**Finding the share of Mo replaced by W that gives Mo (bcc) a chosen longitudinal speed of sound**

Using r2SCAN in VASP, we look for the share of Mo replaced by W that brings the longitudinal speed of sound of Mo (bcc) to 6.105 km/s, within 0.060 km/s. We restrict the search to 0, 25, 50, 75 and 100 %, since these are the only settings at which a run is possible.

At 0 %, our first run yields 6.566 km/s. Our first choice is the setting at one end of the range, and the result is too high. Only one side is left to search. We continue with 50 %, which gives 5.775 km/s. A straight line through the last two runs reaches the target at about 29 %. The nearest available setting is 25 %, which gives 6.120 km/s. With this value inside the tolerance, the search is complete after three runs.